How the thickness of a film with (10-10) faces can bring Ta2C (CdI2 type) to a wanted density of states near the Fermi level

This part of the report searches for the thickness of a film with (10-10) faces that gives Ta2C (CdI2 type) a density of states near the Fermi level of 0.615 states/eV per atom, within 0.010 states/eV per atom, based on calculations with LDA in SIESTA 5.4.2. These calculations start from crystal structures which had been relaxed with PBEsol beforehand. Only the settings 5.4, 8, 10.7 and 13.4 Å were available for the runs.

I started with a run at 10.7 Å, which gives 0.646 states/eV per atom.

Because the value is too high and the direction is not yet known, the next run was made at 13.4 Å, and it gives 0.617 states/eV per atom.

This is close enough to the target of 0.615 states/eV per atom, so the search ended after two runs.